At which pressure does the lattice parameter a of Zr2Ag (I4/mmm) come to 3.0951 Å, to within 0.0080 Å? We answer this question with PET-OMAD-S calculations in UPET 0.3.1. Runs may be carried out at 0, 1.5, 3, 4.5 and 6 GPa, and at no other settings.

At 0 GPa, the initial run gives 3.1972 Å.

We know from physics that pressure usually shortens the lattice parameters. With the present value too high, the appropriate next setting is 1.5 GPa, and the calculation there gives 3.1714 Å.

From a linear estimate based on the last two runs, the target should be reached at about 5.9 GPa. The run at 6 GPa, the nearest possible setting, gives 3.0321 Å.

A linear estimate from the last two results places the target near 4.0 GPa. We therefore run at 4.5 GPa, the nearest setting available, and obtain 3.0921 Å.

This value is close enough to 3.0951 Å, and the search is complete after four runs.